We look for the biaxial strain in the (0001) plane at which InBP2 (R3m) has a mean nearest-neighbour distance of 2.1173 Å, within 0.0009 Å. The runs use PBE in GPAW 26.7.0. The available settings are -3.6, -2.4, -1.2 and 0 %. No other settings can be run.

At 0 %, the first run gives 2.1361 Å. The value so far is too high. Since stretching a crystal usually moves its atoms apart, the next setting is -2.4 %. It gives 2.1226 Å. The linear estimate is about -3.3 %. We use -3.6 %, the nearest setting, and obtain 2.1178 Å. This lies within the tolerance of the target. The search took three runs.